Target: mean nearest-neighbour distance of LaCeTe6 (single layer) equal to 3.2203 Å (tolerance 0.0020 Å). Varied: biaxial strain in its plane. Method: PET-OMat-S, UPET. The data set contains runs at -1, -0.5, 0, +0.5 and +1 % and at no other settings.

The first run, at -1 %, gives 3.1737 Å. -0.5 % is chosen next. The value so far is too low, and stretching a crystal usually moves its atoms apart. The run with -0.5 % gives 3.1873 Å. From the last two points, a straight line predicts the target at about +0.71 %. Running at +0.5 %, the nearest available value, gives 3.2117 Å. Fitting a straight line to the last two results puts the target near +0.85 %. The run at +1 %, the closest available setting, gives 3.2215 Å. The result matches 3.2203 Å within the tolerance. The search ends after four runs.

All runs, in chronological order:

\begin{tabular}{lr}
\hline
strain (\%) & mean nearest-neighbour distance (Å) \\
\hline
-1 & 3.1737 \\
-0.5 & 3.1873 \\
0.5 & 3.2117 \\
1 & 3.2215 \\
\hline
\end{tabular}